Among 10 crystals of space group Cm, we look for a Young's modulus of 65.8 GPa, give or take 6.0 GPa. The candidates are calculated one after another using PET-MAD-S 1.6 in UPET.

For each candidate, the mean nearest-neighbour distance is known from earlier calculations and appears below.

| candidate | mean nearest-neighbour distance (Å) |
|---|---|
| AlGa2In3N6 | 1.99 |
| Zn3HgTe2Se2 | 2.56 |
| ScAlGaInS6 | 2.37 |
| Al2Ga4SbAs3P2 | 2.42 |
| GeSnTeSe | 2.78 |
| Al2GaAuSb4 | 2.66 |
| Hg4Te2SeS | 2.67 |
| Y3Sc2AlN6 | 2.22 |
| Si5Ge4PbC2 | 2.13 |
| Cd6TeSeS4 | 2.70 |

Earlier results for crystals of space group Cm show that those with a larger mean nearest-neighbour distance mostly have a lower Young's modulus. We use this to guide the choice.

The search begins with Y3Sc2AlN6, which gives 263.2 GPa. Too high. We move to GeSnTeSe, whose mean nearest-neighbour distance is larger at 2.78 Å, and get 44.1 GPa. From a straight line through the last two points, the target should sit at a mean nearest-neighbour distance of about 2.72 Å. Cd6TeSeS4, at 2.70 Å, is the closest one left and gives 77.2 GPa. After three runs, the search ends without a match. Judging by the results so far and the rule that guided the search, the crystal we want should have a mean nearest-neighbour distance between 2.70 Å and 2.78 Å, but none of the untried candidates falls in that range. The closest result came from Cd6TeSeS4, at 77.2 GPa.